Biaxial strain in the (11-20) plane at which ScCo3B2 (P6/mmm) attains the wanted density

At which biaxial strain in the (11-20) plane does the density of ScCo3B2 (P6/mmm) come to 6.67 g/cm³, within 0.01 g/cm³? This is answered by PET-MAD-S 1.6 calculations carried out in UPET 0.3.1. Results can be obtained at -1.5, -0.75, 0, +0.75 and +1.5 % and at no intermediate or additional settings.

At 0 %, a value of 6.73 g/cm³ is obtained. It is known that stretching a crystal usually lowers its density. With the current value too high, +0.75 % was therefore chosen next, and 6.67 g/cm³ was obtained. With this, 6.67 g/cm³ is matched within the tolerance after two runs, and the search is closed.